## Selecting a crystal with a target electron affinity from single layers

Among 10 single layers, the aim was to find one with an electron affinity of 5.2 eV within 0.1 eV. The electron affinity was calculated for one candidate at a time with optB88-vdW in CP2K 2026.2. Prior to these calculations, the structures were relaxed with PBE+D3(BJ). Values of the band gap from earlier calculations are given for all candidates in the table that follows.

```
candidate	band gap (eV)
ZrHfS4	1.157
PtSn2Se2S4	1.485
ZrHf3Se8	0.535
ZrHf2S6	1.208
In3Se2S	1.603
GaTe	1.250
MoTeSe	1.337
Re3Se4Cl	1.206
WMo2Se4S2	1.627
ZrHfSn2S8	1.328
```

Earlier results for single layers had shown a tendency for those with a larger band gap to have a smaller electron affinity, and the search made use of this.

The initial candidate, In3Se2S, gave an electron affinity of 4.7 eV. The value was below the target. A crystal with a smaller band gap, MoTeSe at 1.337 eV, was calculated next and yielded 3.8 eV. With MoTeSe, the value departed from the target, contrary to the guide. Since the band gap was evidently not the only influence, more candidates were tried. Since the value fell short of the target, the next candidate had a smaller band gap. This was ZrHf3Se8 (0.535 eV), which gave 5.2 eV. With this result, the crystal that was looked for had been found.